The aim is to find the strain along [11-20] under uniaxial stress that brings the volume per atom of TiSn2Se5S (P3m1) to 23.558 Å³, within 0.020 Å³. We answer this with PBE+D3(BJ) in GPAW 26.7.0. The available settings are limited to -1.5, 0, +1.5 and +3 %.

Our starting point is 0 %, with a result of 23.464 Å³. The current value is too low. Since stretching a crystal usually gives it more volume, the next run uses +3 % and gives 23.700 Å³. From a straight line through the two most recent runs, the target lies at roughly +1.2 %. At +1.5 %, the closest available setting, we find 23.561 Å³. This value is within the tolerance, which ends the search.